Which of these 10 crystals that contain magnesium has an extinction coefficient at 193 nm of 0.67, within 0.08? We calculate the extinction coefficient at 193 nm for one candidate at a time, using PBEsol in VASP 6.6.1.

Each candidate's minimum direct gap is known from earlier calculations, as shown in this table:

| candidate | structure | minimum direct gap (eV) |
|---|---|---|
| MgO | rock salt | 4.650 |
| MgBe3Ge4P8 | C2 | 0.991 |
| CsMg4AsN2 | P4/mmm | 0.350 |
| Mg2PN3 | Cmc2_1 | 4.329 |
| Mg2InAgS4 | I-42m | 1.631 |
| MgSiAs2 | I-42d | 1.061 |
| MgSn2SeS2 | I4/mmm | 0.320 |
| Mg5HgSe2S4 | P3m1 | 1.206 |
| Mg2AsP7 | P1 | 0.466 |
| MgCuAgSiSe4 | I-4 | 0.666 |

Earlier results for crystals that contain magnesium show that those with a larger minimum direct gap mostly have a lower extinction coefficient at 193 nm. We use this to guide our choice.

We start with CsMg4AsN2. Its extinction coefficient at 193 nm comes out as 2.07.

The value is above the target. We move to a larger minimum direct gap and pick Mg2InAgS4, with 1.631 eV, which gives 1.77.

We are above the target, which points to a larger minimum direct gap. The next candidate is Mg2PN3, with a minimum direct gap of 4.329 eV, and it gives 0.93.

That is too high, so next we try a crystal with a larger minimum direct gap: MgO, whose minimum direct gap is 4.650 eV. It gives 0.27.

This search ends without finding the crystal we wanted. According to the results so far and the rule we used to choose candidates, its minimum direct gap should lie between 4.329 eV and 4.650 eV. None of the untried candidates has a minimum direct gap in that range. Over all four runs, the closest result was the one for Mg2PN3, at 0.93.